**Selecting from films with (11-20) faces that contain selenium by ionisation energy**

The search covers 9 films with (11-20) faces that contain selenium, with an ionisation energy of 4.4 eV, within 0.1 eV, as the aim. One candidate at a time is calculated with PBE in PySCF. The geometries come from an earlier relaxation with PBEsol. The following table gives, for each candidate, the band gap obtained in earlier calculations.

<table>
<tr><th>candidate</th><th>crystal structure</th><th>film</th><th>band gap (eV)</th></tr>
<tr><td>GeSnTeSe(11-20)</td><td>R3m</td><td>6.3 Å</td><td>0.350</td></tr>
<tr><td>ZnCdHgSe3(11-20)</td><td>P3m1</td><td>6.3 Å</td><td>1.339</td></tr>
<tr><td>SnPbSe2(11-20)</td><td>R-3m</td><td>4.3 Å</td><td>1.220</td></tr>
<tr><td>CdHgSeS(11-20)</td><td>–</td><td>8 Å, Se at the surface</td><td>1.452</td></tr>
<tr><td>HgCdSe2(11-20)</td><td>P3m1</td><td>4.3 Å</td><td>1.960</td></tr>
<tr><td>SnPbTeSe(11-20)</td><td>R3m</td><td>8.7 Å</td><td>0.774</td></tr>
<tr><td>HgSe(11-20)</td><td>wurtzite</td><td>6.5 Å</td><td>1.099</td></tr>
<tr><td>Cd2SeS(11-20)</td><td>–</td><td>8 Å, Se at the surface</td><td>1.940</td></tr>
<tr><td>Sn2TeSe(11-20)</td><td>R-3m</td><td>4.3 Å</td><td>1.074</td></tr>
</table>

For films with (11-20) faces that contain selenium, earlier results show that a larger band gap mostly goes with a higher ionisation energy, and this guides the choice.

1. The search starts with Cd2SeS(11-20), which gives 5.9 eV.
2. Since the result is too high, GeSnTeSe(11-20) is taken next, with its smaller band gap of 0.350 eV. It gives 4.5 eV.

This is the crystal in question, and no further candidates need be examined.